Using SevenNet-0+D3(BJ) in SevenNet, I calculate the density of one candidate at a time until one of 13 crystals of space group F-43m reaches 6.75 g/cm³, within 0.30 g/cm³.

The following list shows the mean atomic mass of all candidates, which is available before the search begins.

```
candidate   mean atomic mass (u)
MgZnRh4O8                  44.95
Hf5SiN8                    73.76
KClO4                      23.09
ReTeS                     115.29
MgZnCo4O8                  32.39
Li6PBrO5                   17.89
TaCdSbO6                   56.79
BaSrZrSnO6                 53.09
CaTaSbO6                   48.75
HfSiO4                     45.10
Rb2AlGaO4                  41.45
Si5GeN8                    23.22
ZrSi5N8                    24.55
```

Among crystals of space group F-43m, a higher mean atomic mass mostly goes with a higher density, as earlier results show. This tells me which candidate to try. First I calculate MgZnCo4O8, which gives 5.64 g/cm³. The result lies below the target. Next I take MgZnRh4O8, with a higher mean atomic mass of 44.95 u, and obtain 6.58 g/cm³. That matches the target of 6.75 g/cm³, and I stop after two runs.